Our question: which of 8 crystals that contain iron has a net spin moment per atom of 0.165 μB, within 0.020 μB? We calculate the net spin moment per atom for one candidate at a time, with revPBE in SIESTA. All structures had already been relaxed with LDA. The calculations here used those structures. We already know the density of states near the Fermi level of every candidate from earlier calculations. Here they are.

| candidate | DOS within 0.2 eV of the Fermi level (states/eV per atom) |
|---|---|
| Fe3CoNiPt (P3m1) | 0.762 |
| FeCoRuSi (F-43m) | 0.470 |
| Fe2Pt3 (R-3m) | 1.002 |
| HfTiFe2O6 (R3) | 0.523 |
| Fe2CoNiB2 (Fmm2) | 0.907 |
| La2TiFeO6 (P4/mmm) | 0.380 |
| FeCoIrSi (F-43m) | 1.039 |
| Fe2Pd3 (R-3m) | 0.980 |

In earlier results for crystals that contain iron, density of states near the Fermi level and net spin moment per atom mostly rise together. So we pick candidates by their density of states near the Fermi level.

First up: Fe2Pt3. We get a net spin moment per atom of 1.212 μB. Too high, so the next pick has a lower density of states near the Fermi level. That is La2TiFeO6, at 0.380 states/eV per atom, and it comes out at 0.177 μB. So this is the crystal that matches the target of 0.165 μB. The search ends.